Goal: a shortest interatomic distance of 2.258 Å for ZnSiP2 (chalcopyrite), within 0.001 Å, by choosing the biaxial strain in the plane normal to [001]. Method: PBEsol, run in the unnamed plane-wave code. Runs are available only at -0.9, 0, +0.58, +1.13, +3.25 and +3.72 %.

We begin at 0 %. The result is 2.255 Å. So far the value is too low. We know that stretching a crystal usually moves its atoms apart. The search therefore moves to +0.58 %. The result is 2.258 Å. This falls within the tolerance. No further runs are needed.